Among 12 crystals of space group P2/m, which one has a mean nearest-neighbour distance of 2.69 Å, within 0.02 Å? I find out with LDA calculations in SIESTA, one crystal at a time.

The following table gives the known mean atomic mass of every candidate.

\begin{tabular}{lr}
\hline
candidate & mean atomic mass (u) \\
\hline
MnGaSe2Br & 73 \\
Al6CoCu4Ir & 56 \\
GeSnSe4 & 85 \\
TaSnSe4 & 103 \\
TaReSe4 & 114 \\
MnGaSe2Cl & 64 \\
ZrSnSe4 & 88 \\
TiTaMo4 & 102 \\
Y2ScInN4 & 49 \\
LiInBi8Te14 & 149 \\
Ir3WO8 & 74 \\
MnGaSe2I & 82 \\
\hline
\end{tabular}

Earlier results for crystals of space group P2/m show that those with a higher mean atomic mass mostly have a larger mean nearest-neighbour distance. I use this to choose the next candidate.

I start with MnGaSe2I. The calculation gives 2.54 Å. Too low. The next candidate should have a higher mean atomic mass, so I pick TiTaMo4 (102 u), which gives 2.67 Å. So this crystal is the one I wanted, and I stop here.